## Screening films that contain aluminium for a required electron affinity

Using PBE in CP2K, we calculate the electron affinity of 11 films that contain aluminium one by one until we find a value within 0.1 eV of 3.5 eV. The structures used here were first relaxed with PBEsol. The tabulated values were then calculated on those fixed structures.

The band gaps of the candidates, known from earlier calculations, are as follows:

```
candidate           crystal structure    film  band gap (eV)
Al2InAsP2(11-20)                 P3m1   8.0 Å           1.25
AlAuAsBr(010)                      Cc  13.7 Å           1.79
AlGa2As3(010)                    Imm2   6.0 Å           0.24
CaAlInO4(11-20)                   R3m   6.8 Å           2.13
ScAlMgO4(11-20)                   R3m   6.5 Å           3.73
Al3Ga2As3P2(11-20)                R3m   5.9 Å           0.32
AlSb(110)                 zinc blende  13.1 Å           0.65
AlGaIn3As5(010)                    Cm   6.3 Å           0.37
Al2Ga2InAs5(11-20)                R3m   6.1 Å           0.26
Al2GaInP4(11-20)                  R3m   9.8 Å           1.04
GaAlN2(11-20)                     R3m   7.8 Å           1.96
```

For films that contain aluminium, previous results indicate that the electron affinity mostly falls as the band gap rises: a larger band gap tends to mean a smaller electron affinity. The choice of candidate follows this trend. We start with Al3Ga2As3P2(11-20). It gives 5.1 eV. Too high. We move to a crystal with a larger band gap, namely CaAlInO4(11-20) (2.13 eV), which gives 3.0 eV. A straight line through the last two results suggests a band gap near 1.70 eV. AlAuAsBr(010), at 1.79 eV, is the nearest remaining candidate and yields 3.5 eV. This crystal falls within the tolerance of the target, so the search ends with it.